At which strain along [010] under uniaxial stress does the volume per atom of Si2Ge3Sn3 (Pmm2) come to 26.91 Å³, within 0.01 Å³? This is determined with GFN1-xTB in tblite. No settings other than -1, 0, +1 and +2 % were considered in the runs.

The search is started at 0 %, which gives 26.78 Å³. The result is too low, and stretching a crystal usually gives it more volume. The next setting is therefore +1 %, for which 26.84 Å³ is obtained. Linear estimation from the last two results gives about +2.2 %. At +2 %, the nearest setting available, 26.90 Å³ is obtained. With this, the tolerance is satisfied. In total, three runs were made.